At which biaxial strain in the (0001) plane does the in-plane stress of Al2Ga2Sb3P (P3m1) reach -2.80 GPa, within 0.40 GPa? This is determined by calculations with PET-OMat-S in UPET. No settings other than -3, -1.5, +1.5 and +3 % were considered in the calculations.

The value obtained in the first run, at -1.5 %, is -1.88 GPa.

The next run used -3 %, which gave -3.89 GPa. This setting was chosen on the side indicated by physics, since more stretching needs more tensile stress and the preceding value was too high. No setting met the tolerance. The target -2.80 GPa lies between the results for the neighbouring settings -3 % and -1.5 %, but neither result falls within the tolerance. The closest result, -1.88 GPa, was obtained with -1.5 %. A linear interpolation between the two results reaches the target at about -2.2 %.